### Searching crystals that contain carbon for a target density

In this exercise, the density of 8 crystals that contain carbon is calculated one candidate at a time, using PBEsol in the unnamed code, until one comes within 0.300 g/cm³ of 5.499 g/cm³. Each candidate is listed below together with its mean atomic mass, which is known in advance.

```
candidate          mean atomic mass (u)
HfTaNbC3 (P3m1)                    81.4
ZrHfCN (P4/mmm)                    73.9
SiSnC2 (P3m1)                      42.7
Ta2WC3 (C2/m)                      97.0
V3CN2 (C2/m)                       32.1
NaIn2TlC2 (P-6m2)                  80.2
Zr3Al4C6 (R-3m)                    34.9
Zr2Hf2CN3 (R3m)                    74.2
```

In earlier results for crystals that contain carbon, crystals with a higher mean atomic mass have usually had a higher density. The search makes use of this trend. The first candidate is HfTaNbC3, whose density comes out at 11.901 g/cm³. To bring the value down, we pick a crystal with a lower mean atomic mass: Zr3Al4C6, at 34.9 u. This gives 4.824 g/cm³. From a straight line through the two most recent results, we need a mean atomic mass of about 39.3 u. SiSnC2, with 42.7 u, is the closest of the remaining candidates and gives 5.441 g/cm³. As this falls within the tolerance, the search ends with this crystal, after three runs in total.